Candidates among single layers for a required in-plane Young's modulus

To find which of 17 single layers has an in-plane Young's modulus of 122.5 N/m within 4.0 N/m, calculations with PET-OMAD-S in UPET 0.3.1 were carried out candidate by candidate. The following table gives the mean nearest-neighbour distance of the candidates, taken from earlier calculations.

| candidate | mean nearest-neighbour distance (Å) |
|---|---|
| GaHgSeS | 2.484 |
| Sn2BrN | 2.370 |
| WMoS4 | 2.393 |
| Zn2PBr | 2.349 |
| GeSb2S4 | 2.634 |
| In2TeSe | 2.734 |
| GaInS2 | 2.432 |
| GeSnTeSe | 2.691 |
| C | 1.421 |
| Bi2TeSe2 | 2.959 |
| Si7C | 2.012 |
| Ga4Te2SeS | 2.459 |
| Ga3In3Te2SeS3 | 2.528 |
| HfWTe3S | 2.592 |
| GeI2 | 2.976 |
| GaS | 2.330 |
| SnO2 | 2.102 |

Among single layers, a larger mean nearest-neighbour distance has been found in earlier results to go mostly with a lower in-plane Young's modulus, and the choice of candidates was guided accordingly. First, Sn2BrN was calculated, yielding an in-plane Young's modulus of 64.6 N/m. This result is too low, so a candidate with a smaller mean nearest-neighbour distance was taken next: SnO2, with a mean nearest-neighbour distance of 2.102 Å. It gave 119.8 N/m. With this, the sought crystal was found after two runs in total.